The question was at which thickness of a film with (11-20) faces the surface energy of HfSiC2 (P3m1) reached 2.043 J/m², within 0.010 J/m². We answered it with SevenNet-0 calculations in SevenNet. We could run the calculations at 5, 6.7, 8.3 and 10 Å and at no other settings.

The first run was at 5 Å. It gave 2.136 J/m². The first run had used the setting at one end of the range. Its result was too high. Only settings on one side were left. The next was 8.3 Å. It gave 1.948 J/m². One result at 5 Å was on one side and one at 8.3 Å on the other. We ran at 6.7 Å, between them, and got 2.036 J/m². That fell within the tolerance. No further run was needed.